# Searching crystals of space group Fmm2 for a given Debye temperature

This page records a search among 10 crystals of space group Fmm2 for a Debye temperature of 314 K (tolerance 8 K). Each candidate was calculated individually with PET-MAD-S 1.6 as implemented in UPET. The following table lists the volume per atom of each candidate, taken from earlier calculations.

| candidate | volume per atom (Å³) |
|---|---|
| ZrTa2NbSi2 | 16.80 |
| Zn3CdTe2Se2 | 27.04 |
| ZrHfTa2Si2 | 17.31 |
| Cs2PtH3F3 | 19.57 |
| Al3InSb2P2 | 25.91 |
| Cu12SiGeSn2 | 13.03 |
| PtRu7 | 13.72 |
| Cu12Sn3Sb | 14.15 |
| Pb2SeS3 | 24.84 |
| W10Si5Ge | 14.38 |

Within crystals of space group Fmm2, the volume per atom and the Debye temperature have mostly moved in opposite directions in earlier results, those with a larger volume per atom having a lower Debye temperature. The next candidate is chosen accordingly.

The search begins with Cu12Sn3Sb, which gives 277 K. To raise the result, a candidate with a smaller volume per atom is needed. Cu12SiGeSn2, at 13.03 Å³, gives 316 K. Since the value is within the tolerance, this crystal is identified as the one sought, and no further candidates need to be examined.